Which strain along [110] under uniaxial stress brings the density of BaSrHf2O6 (P4/mmm) to 7.524 g/cm³, within 0.006 g/cm³? RPBE calculations in VASP are made at several settings to find out. Runs are available only at -1, 0, +1 and +2 %.

At 0 %, the first result is 7.604 g/cm³. It is known that stretching a crystal usually lowers its density. The value so far being too high, +1 % was chosen next and gave 7.565 g/cm³. A linear estimate points to roughly +2.1 %, so the next run is at the nearest setting, +2 %. It gives 7.526 g/cm³. This lies within the tolerance of the target, so the search ends.